At which pressure does the density of CdS (wurtzite) come to 4.82 g/cm³, within 0.02 g/cm³? Calculations with PBE in VASP are used to answer this. Only the following settings can be computed: 0, 1, 2, 3 and 4 GPa.

The initial run is at 0 GPa. It gives 4.59 g/cm³. The value so far is too low. Since pressure raises the density, the next setting is 2 GPa, which gives 4.75 g/cm³. From a straight line through the two latest points, the target lies at about 2.9 GPa. At 3 GPa, the nearest setting, the result is 4.83 g/cm³. With this result the target of 4.82 g/cm³ is met within the tolerance, after three runs in total.